For Zn4CdSe5 (I-4m2), we want to find the biaxial strain in the (001) plane at which the density comes to 5.204 g/cm³, within 0.010 g/cm³. We answer this with calculations using PBE in VASP 6.6.1. It helps to know from the start that runs are possible only at -2.4, -1.2, 0, +1.2 and +2.4 % and at no setting in between.

The search starts at 0 %, where the result is 5.157 g/cm³. The value so far is too low. We know that stretching a crystal usually lowers its density, so the next setting should lie on the side this points to. We try -2.4 %, which gives 5.267 g/cm³. If we draw a straight line through the last two results, it meets the target at roughly -1.0 %. We take the closest available setting, -1.2 %, and get 5.210 g/cm³. We have reached 5.204 g/cm³ within the tolerance, and the search ends here.